Which of the crystals of space group C222 reaches a target density of states near the Fermi level

We search 8 crystals of space group C222 for one with a density of states near the Fermi level of 0.51 states/eV per atom within 0.01 states/eV per atom, calculating the density of states near the Fermi level with r2SCAN in VASP for one candidate at a time. We use crystal structures that were previously relaxed with PBEsol.

Each candidate's mean atomic mass, known in advance, appears in the table below.

| candidate | mean atomic mass (u) |
|---|---|
| AuSn8Sb | 126.84 |
| CdNiBi8 | 184.29 |
| CdNiPb8 | 182.87 |
| TiTa2Si6 | 64.25 |
| Ta2WSi6 | 79.36 |
| CdNiGe8 | 75.21 |
| AgAuSn8 | 125.45 |
| CdNiSn8 | 112.08 |

For crystals of space group C222, earlier results link a higher mean atomic mass to a higher density of states near the Fermi level in most cases, which directs the search. We start with AuSn8Sb, whose density of states near the Fermi level comes out at 0.45 states/eV per atom. Since the result is too low, the next candidate has a higher mean atomic mass. For CdNiPb8 (182.87 u), we obtain 0.50 states/eV per atom. This crystal is the one sought, and the search ends.